This search goes through 11 crystals of space group Cm to find one whose Debye temperature is 256 K, within 10 K. Candidates are run one at a time with PET-OMAD-S in UPET.

The following table gives the known mean atomic mass of each candidate.

```
candidate    mean atomic mass (u)
Mg3Cd5Te8                     103
YScIn4N6                       56
Nb4As3P                        78
PdWSi                         106
Ge7Sn3C2                       74
Al7Sb4As3                      64
Si3Ge7C2                       51
ZnHg3Te2Se2                   135
ZrHf2TiN4                      69
Al2In3SbAs4                    82
Si3Ge11                        63
```

The search is guided by a trend seen in earlier results for crystals of space group Cm. Those with a higher mean atomic mass mostly have a lower Debye temperature. First up is Ge7Sn3C2, with a result of 294 K. The result is above the target. We move to a crystal with a higher mean atomic mass, Al2In3SbAs4 at 82 u, and obtain 257 K. This is the crystal the search was looking for.